Screening crystals that contain gallium for a target shear modulus

Calculations with r2SCAN+rVV10 in VASP 6.6.1 are made one candidate at a time to find which of 8 crystals that contain gallium has a shear modulus of 50.01 GPa, within 2.00 GPa.

The mean nearest-neighbour distance of each candidate is known from earlier calculations and is listed below.

```
candidate     structure  mean nearest-neighbour distance (Å)
AlGaTl2Se4        I-42m                               2.6130
Ga3AsP2            P3m1                               2.3669
Ga3As2P           I-4m2                               2.4063
Y6AlGaC2          Fm-3m                               2.6314
GaIn3N4           P-43m                               2.0419
GaN         zinc blende                               1.9471
YAlGa2N4           P2/m                               2.0952
AlGaSbP            Pmm2                               2.4613
```

Earlier results for crystals that contain gallium show that a larger mean nearest-neighbour distance mostly comes with a lower shear modulus. This trend guides the choice of candidates. The calculation for AlGaTl2Se4, chosen first, gives a shear modulus of 17.29 GPa. With the result too low, the search turns to a smaller mean nearest-neighbour distance. Ga3As2P, with 2.4063 Å, gives 50.52 GPa. This crystal therefore meets the criterion, and the search stops after two runs.